For CsPbBr3 (cubic perovskite), we seek the share of Cs replaced by Rb giving a density of 4.75 g/cm³, with a tolerance of 0.02 g/cm³, from PET-OMAD-S calculations carried out in UPET. Calculations are available only at 0, 25, 50, 75 and 100 %.

The first run, at 25 %, gives 4.66 g/cm³. This is below the target, and a single run does not show which way to move, so a second run is made at 0 %. It gives 4.75 g/cm³. This value falls within the tolerance, and no further runs are needed.